I looked for the biaxial strain in the (010) plane that gives Hf2Ti2CN3 (Pmm2) a density of 9.48 g/cm³, allowing 0.04 g/cm³ either way. The calculations use PET-OMAD-S in UPET. The available runs cover -1.5, 0, +1.5 and +3 % and nothing in between.

The first run, at +1.5 %, gives 9.70 g/cm³.
At this point the value was too high, and it is known that stretching a crystal usually lowers its density. Following that, I tried +3 %, which gave 9.47 g/cm³.
This result meets the target within the tolerance, and two runs were enough.